The task is to find the biaxial strain in the (100) plane at which HfTi3N4 (C2/m) has a mean nearest-neighbour distance of 2.114 Å, within 0.001 Å. The runs use PBE in Quantum ESPRESSO. Only the following settings are available: -3, -2, -1 and 0 %.

The search begins at 0 %, with a result of 2.121 Å. Because stretching a crystal usually moves its atoms apart and the current value is too high, the next setting to try is -2 %. This yields 2.107 Å. The last two runs define a straight line. It hits the target near -1.0 %. The run at -1 %, the nearest setting, gives 2.114 Å. This lies within the tolerance. The search ends.